# Choosing among crystals of space group Pmm2 that contain tin to match a set maximum zone-centre phonon frequency without LO shift

This page records a search among 10 crystals of space group Pmm2 that contain tin for a maximum zone-centre phonon frequency without LO shift of 189 cm⁻¹, with a tolerance of 20 cm⁻¹. Each candidate is calculated in turn with PET-OMat-S in UPET.

The table below gives the mean atomic mass of each candidate, which is already known.

```
candidate    mean atomic mass (u)
Zn3Ag3Sn2                    94.6
CuAgSnBi                    124.8
ZrSiSnC                      62.5
ZnSnSbP                      84.2
Co3Au3Sn2                   125.6
NiCu5Sn2                     76.7
In2NiAu4Sn                  149.4
In3Cu2Ag2Sn                 100.8
Ni3Cu3Sn2                    75.5
TiGeSnC                      62.8
```

Among crystals of space group Pmm2 that contain tin, a higher mean atomic mass has mostly gone with a lower maximum zone-centre phonon frequency without LO shift in earlier results. We use this to choose the next candidate.

We start with TiGeSnC, which gives 578 cm⁻¹. This is above the target, so we move to a crystal with a higher mean atomic mass, namely CuAgSnBi (124.8 u), which gives 196 cm⁻¹. The result meets the target of 189 cm⁻¹, so this is the crystal we wanted.